Which of these 11 films that contain tin has a surface energy of 1.1 J/m², within 0.1 J/m²? We find out by running MACE-MPA-0 in MACE 0.3.16 on one candidate at a time. Earlier calculations already give the mean nearest-neighbour distance of each candidate, so we list them here.

| candidate | crystal structure | film | mean nearest-neighbour distance (Å) |
|---|---|---|---|
| MgSnCS(11-20) | R3m | 3.8 Å | 2.17 |
| CuPtSn2(11-20) | P-3m1 | 4.1 Å | 2.65 |
| Ni6Cu2AuSn3(10-10) | P-3m1 | 3.6 Å | 2.45 |
| Sn3Se2S(10-10) | P-3m1 | 3.6 Å | 2.70 |
| MgSnAs2(110) | I-42d | 6.5 Å | 2.61 |
| Si2Ge2SnC(11-20) | P3m1 | 3.8 Å | 2.13 |
| CaSnO3(11-20) | R-3 | 11.0 Å | 2.11 |
| Sn3Te2Se(10-10) | P-3m1 | 11.4 Å | 2.97 |
| Ca2SnO4(100) | Pbam | 11.5 Å | 2.16 |
| CdSnO3(0001) | R-3 | 10.0 Å | 2.11 |
| GeSnO4(010) | Cmmm | 9.8 Å | 1.96 |

Here the mean nearest-neighbour distance helps us. For films that contain tin, earlier results show that a larger mean nearest-neighbour distance mostly means a lower surface energy, so we pick candidates accordingly.

1. We begin with CdSnO3(0001) and get 0.6 J/m².
2. The result is below the target, so we go for a smaller mean nearest-neighbour distance. With GeSnO4(010), at 1.96 Å, we get 1.1 J/m².

So this is the crystal we are looking for, and we stop after two runs.